Finding a target minimum optical phonon frequency among crystals with the Heusler structure

In this part I wanted to find out which of 11 crystals with the Heusler structure has a minimum optical phonon frequency of 94.1 cm⁻¹, within 6.0 cm⁻¹. I calculated the minimum optical phonon frequency for one candidate at a time with PBEsol in GPAW 26.7.0.

I started from earlier calculations of the mean nearest-neighbour distance, which I collected for all candidates in this table:

```
candidate	mean nearest-neighbour distance (Å)
KNa2Sb	3.32
CdAg2Sn	2.94
VAlOs2	2.59
Li2MgPb	2.92
CsNa2Bi	3.52
LiPdSn2	2.89
Al2CoRu	2.52
Ta2GaMo	2.77
Ta2HgMo	2.83
SrCaHg2	3.32
LiCrRu2	2.50
```

For crystals with the Heusler structure, earlier results suggest that the minimum optical phonon frequency is mostly lower when the mean nearest-neighbour distance is larger. I used this rule to pick candidates. I began the search with VAlOs2 and obtained 195.2 cm⁻¹. Because the result was too high, I looked for a larger mean nearest-neighbour distance and chose KNa2Sb at 3.32 Å. I got 91.8 cm⁻¹. So this is the crystal I was searching for, and I stopped at this point.